We determine, with PBEsol calculations in VASP, the pressure that brings the lattice parameter c of Ni8Si3Ge (Imm2) to 6.754 Å within 0.003 Å. The available settings are limited to 0, 2, 4, 6 and 8 GPa.

We start at 6 GPa, which gives 6.702 Å.

Given that pressure usually shortens the lattice parameters and that the present value is too low, the next run uses 2 GPa. Its result is 6.736 Å.

The last two runs, joined by a straight line, point to about -0.1 GPa. At 0 GPa, the nearest available setting, the result is 6.754 Å.

This run is within the tolerance, and the search concludes after three runs.